# Finding the strain along [100] under uniaxial stress that gives In2TeSe (Cm) the wanted volume per atom

Here's a search for the strain along [100] under uniaxial stress at which In2TeSe (Cm) has a volume per atom of 32.315 Å³ (tolerance 0.020 Å³). All runs are PBE+D3(BJ), done in VASP. The calculations can only be done at -2.4, -1.6, -0.8 and 0 %. Any answer has to come from that set.

Starting at 0 %, the result is 32.379 Å³. The value so far is too high. Since stretching a crystal usually gives it more volume, the next setting to try is -0.8 %, which gave 32.267 Å³. That's where the search stops, with no setting inside the tolerance. The target, 32.315 Å³, lies between what -0.8 % and 0 % give, and those two are neighbours. -0.8 % is the closer of the pair at 32.267 Å³, and linear interpolation puts the crossing near -0.46 %.